**Which biaxial strain in the (0001) plane gives Al2BP3 (P3m1) the wanted density**

The aim is to find the biaxial strain in the (0001) plane at which Al2BP3 (P3m1) has a density of 2.53 g/cm³, to within 0.01 g/cm³. Calculations use PBEsol in VASP. The setting can take the values -2.4, -1.6, -0.8 and 0 %, and runs at intermediate settings are not possible.

The first run, at 0 %, gives 2.50 g/cm³.
The value so far is too low. Since stretching a crystal usually lowers its density, the next run moves to -0.8 %. It gives 2.53 g/cm³.
The result is close enough to 2.53 g/cm³, and no further runs are needed.